Tuning the density of Hf2NbVO8 (Cmm2) by strain along [100] under uniaxial stress

The aim was to find the strain along [100] under uniaxial stress at which Hf2NbVO8 (Cmm2) attained a density of 7.65 g/cm³ within 0.01 g/cm³. Calculations were performed with PBEsol in VASP 6.6.1. Only the settings -3, -2, -1 and 0 % were available for the calculations.

At -2 %, the initial run resulted in 7.60 g/cm³. The value obtained so far was too low. Since stretching a crystal usually lowers its density, the search moved to -3 %, which gave 7.65 g/cm³. This value fell within the tolerance, so the search was concluded after two runs.